Finding the pressure at which Sc2SeO2 (I4/mmm) reaches a target volume per atom

At what pressure does Sc2SeO2 (I4/mmm) reach a volume per atom of 13.1 Å³, within 0.1 Å³? Calculations with rev-vdW-DF2 in VASP can answer that, as follows. Only the following settings can be run: 0, 5, 10 and 15 GPa.

Starting at 0 GPa, the calculation gives 14.7 Å³. The value so far is too high. Since pressure lowers the volume per atom, the next setting to try is 10 GPa, which gives 13.6 Å³. Fitting a straight line to the last two runs gives roughly 14.5 GPa. Taking the nearest available setting, 15 GPa, the result is 13.1 Å³. This result is close enough to 13.1 Å³, and the search ends after three runs.